Target: a density of 10.764 g/cm³ ± 0.030 g/cm³ for HfO2 (P4_2/nmc). The setting varied is biaxial strain in the (001) plane, and each run is a PET-MAD-S 1.6+D3(BJ) calculation in UPET. The available settings are limited to -3.6, -2.4, -1.2 and 0 %.

The search begins at 0 %, which yields 10.569 g/cm³. It is known that stretching a crystal usually lowers its density. As the value at this point was too low, −2.4 % was chosen next and returned 10.970 g/cm³. The last two runs, joined by a straight line, point to about −1.2 %. Taking the nearest available setting, −1.2 %, gives 10.771 g/cm³. This meets the target within the tolerance, and the search finished after three runs.